We want to find, among 17 crystals of space group P6_3/mmc, a crystal with a mean nearest-neighbour distance of 2.9062 Å, allowing 0.0500 Å either way. The mean nearest-neighbour distance is calculated for one candidate after another with rSCAN in VASP.

We already have the mean atomic mass for all the candidates, as listed here.

| candidate | mean atomic mass (u) |
|---|---|
| V2GeC | 47 |
| Si | 28 |
| Ru3W | 122 |
| Pt2Si | 139 |
| Ag | 108 |
| MgTe2 | 93 |
| MgO | 20 |
| W2GeC | 113 |
| Au | 197 |
| PbTe | 167 |
| Ag3Sb | 111 |
| TiSn | 83 |
| CaPb2 | 151 |
| Li3Sb | 36 |
| K3Sb | 60 |
| WMoN2 | 77 |
| NbMoN2 | 54 |

Among crystals of space group P6_3/mmc, earlier results show that the mean nearest-neighbour distance is mostly larger when the mean atomic mass is higher. This guides our choice of candidate.

The first candidate is CaPb2, and its mean nearest-neighbour distance comes out as 3.3223 Å. We are above the target, so we go to Ag, whose mean atomic mass of 108 u is lower. This gives 2.8942 Å. This is within the tolerance of the target, so this crystal is the one we were looking for.